# Screening crystals that contain tin for a target volume per atom

We go through 13 crystals that contain tin one at a time, computing the volume per atom with PET-MAD-S 1.6 in UPET 0.3.1, until one lands within 0.6 Å³ of 11.0 Å³. Known beforehand for all candidates, the mean atomic mass is:

```
candidate     structure  mean atomic mass (u)
ZrSnO4             Pmmn                  45.7
ZrSnPb2O6         Fm-3m                  72.0
IrSn4              Ccce                 133.4
LaPt2Sn          P4/mmm                 161.9
Au2HgSnTe2S2       Fmm2                 129.1
ZnSn2Pb3Se6        P4mm                 116.5
Sn5C3              Pmm2                  78.7
La3Sn7             Cmmm                 124.8
In5CuAgSn          P4mm                 108.0
GeSn3C2          Cmc2_1                  75.5
La2CdSnO6        P2_1/c                  60.5
MgCdSn2PbS5        Fmm2                  74.2
SiSn3             P-4m2                  96.1
```

For crystals that contain tin, earlier results link a higher mean atomic mass to a larger volume per atom in most cases. That guides which candidate comes next. First candidate: LaPt2Sn. Its volume per atom comes out at 21.4 Å³. Since the value is too high, we try In5CuAgSn, which has a lower mean atomic mass (108.0 u). Result: 22.4 Å³. The value for In5CuAgSn drifts away from the target. The mean atomic mass guides the search only in part, and we proceed. We need a lower value and turn to La2CdSnO6, with a lower mean atomic mass of 60.5 u. It returns 14.2 Å³. That is too high, so we move to a crystal with a lower mean atomic mass: ZrSnO4, at 45.7 u. It gives 11.4 Å³. This crystal fits 11.0 Å³, so the search closes after four runs.